**A screen of crystals with the zinc-blende structure for a target band gap**

Our target is a band gap of 0.5 eV, within 0.1 eV, among 10 crystals with the zinc-blende structure. Candidates are calculated one at a time with WC in FLEUR MaX-R8.1. The geometries used throughout were relaxed beforehand with r2SCAN, a different method from the one used for the properties.

The mean atomic mass is already known for every candidate and is listed below.

\begin{tabular}{lr}
\hline
candidate & mean atomic mass (u) \\
\hline
ZrC & 51.62 \\
InN & 64.41 \\
BeTe & 68.31 \\
BP & 20.89 \\
ZnSe & 72.18 \\
GaSb & 95.74 \\
GaBi & 139.35 \\
SiGe & 50.36 \\
TaGe & 126.79 \\
HgTe & 164.09 \\
\hline
\end{tabular}

Earlier work on crystals with the zinc-blende structure shows that their mean atomic mass and band gap mostly move in opposite directions: a higher mean atomic mass tends to mean a smaller band gap. This informs our choice.

For InN, the first candidate, we obtain 0.0 eV.

The result falls short of the target, which points to a lower mean atomic mass. We therefore take BP (20.89 u) and obtain 1.2 eV.

The last two results, joined by a straight line, suggest a mean atomic mass of about 46.28 u. Among the remaining crystals, SiGe with 50.36 u is closest. Its result is 0.5 eV.

This is within the tolerance of the target value, so this crystal is the one we were looking for, found after three runs.